Search among 9 crystals that contain oxygen for a density of 6.5 g/cm³, within 0.2 g/cm³. Each candidate is calculated separately with PBE+D3(BJ), using GPAW.

The candidates, with their known mean atomic mass:

```
candidate  structure  mean atomic mass (u)
SiO2             R32                  20.0
SnO2        P4_2/mnm                  50.2
PbO           P4/nmm                 111.6
CuO        NiAs type                  39.8
Al2O3          P-6m2                  20.4
SiO2          P6_222                  20.0
LiO        CsCl type                  11.5
BaTiO3          P4mm                  46.6
CuO           P4/nmm                  39.8
```

Among crystals that contain oxygen, a higher mean atomic mass has mostly gone with a higher density in earlier results. The search uses this as a guide.

First candidate: PbO, with 9.2 g/cm³. Too high. Next is a crystal with a lower mean atomic mass, namely BaTiO3 (46.6 u), which gives 5.9 g/cm³. From the last two results, a straight line places the target near a mean atomic mass of 58.4 u. Nearest among those left: SnO2 (50.2 u). Result: 6.8 g/cm³. After three runs, the search stops here. The rule and the results so far place the mean atomic mass of the wanted crystal between 46.6 u and 50.2 u. No untried candidate has a mean atomic mass in that range. The closest value came from SnO2, with 6.8 g/cm³.